Target minimum direct gap in crystals of space group P31m

The task is to identify which of 11 crystals of space group P31m has a minimum direct gap within 0.070 eV of 2.017 eV, calculating the minimum direct gap with r2SCAN in VASP 6.6.1 for one candidate at a time. Before the property calculations, each structure was relaxed with PBEsol. Known values of mean atomic mass for all candidates:

```
candidate     mean atomic mass (u)
K3Nb3B2O12                      30
Al5GaP6                         33
Al5GaN6                         24
Cs4Au6S5                       125
Pb3SeS2                        127
AlIn5N6                         57
YSc3Ga3In2N9                    44
YSc3Al3In2N9                    37
Al5GaSb6                        78
Y5AlN6                          46
Cd3SeS2                         80
```

Among crystals of space group P31m, a higher mean atomic mass has mostly gone with a smaller minimum direct gap in earlier results, and the search uses this as a guide.

For K3Nb3B2O12, the first candidate, the minimum direct gap comes out at 2.814 eV.

To bring the value down, Y5AlN6 is chosen for its higher mean atomic mass of 46 u. It yields 2.017 eV.

This is the crystal the search was looking for.